Searching films that contain germanium for a target work function

Which of 9 films that contain germanium has a work function of 3.522 eV, within 0.030 eV? We answer this by calculating one candidate at a time with PBE in SIESTA 5.4.2. The table below lists the mean nearest-neighbour distance of each candidate, known from earlier calculations.

| candidate | crystal structure | film | mean nearest-neighbour distance (Å) |
|---|---|---|---|
| SnGeSiC(11-20) | P3m1 | 5.6 Å | 2.081 |
| AlNi2Ge(110) | – | 8 Å, Ge at the surface | 2.475 |
| NiPd2RuGe2(100) | P4/nmm | 7.3 Å | 2.486 |
| Ge3Sn3F2(10-10) | – | 11 Å, H-capped, F at the surface | 2.248 |
| SrNi2Ge2(100) | I4/mmm | 12.4 Å | 2.522 |
| AlNi3Ge2(100) | – | 8 Å, Al at the surface | 2.377 |
| Ta2NbGe6(001) | C222 | 6.8 Å | 2.657 |
| W3Mo3Si2Ge4(10-10) | – | 8 Å, Si at the surface | 2.512 |
| Ni2SiGe(110) | Pmm2 | 4.6 Å | 2.359 |

To guide the choice, we rely on a trend seen in earlier results for films that contain germanium: where the mean nearest-neighbour distance is larger, the work function is mostly smaller.

1. We begin with SnGeSiC(11-20). Result: 4.798 eV.
2. We are above the target and go to a larger mean nearest-neighbour distance: the calculation for Ni2SiGe(110), with a mean nearest-neighbour distance of 2.359 Å, yields 4.554 eV.
3. The value exceeds the target. A candidate with a larger mean nearest-neighbour distance is SrNi2Ge2(100) (2.522 Å), and its result is 3.533 eV.

Hence this crystal is the one we set out to find, and the search ends.